The aim is to find the share of Te replaced by Se that gives NaSc2AgTe4 (P4/mmm) a formation energy of −1.39 eV/atom, to within 0.02 eV/atom. We run calculations with r2SCAN in VASP to find it. Only the following settings are possible for the runs: 0, 25, 50, 75 and 100 %.

We start at 75 %. The result is −1.26 eV/atom.

The result is too high. One run is not enough to show the direction. So we also run at 25 %, which gives −1.08 eV/atom.

The last step went the wrong way. So the next run is at 100 %, on the other side. It gives −1.39 eV/atom.

So the target of −1.39 eV/atom is met within the tolerance. It took three runs.

Table of all runs, in the order they were carried out:

```
share replaced (%),formation energy (eV/atom)
75,-1.26
25,-1.08
100,-1.39
```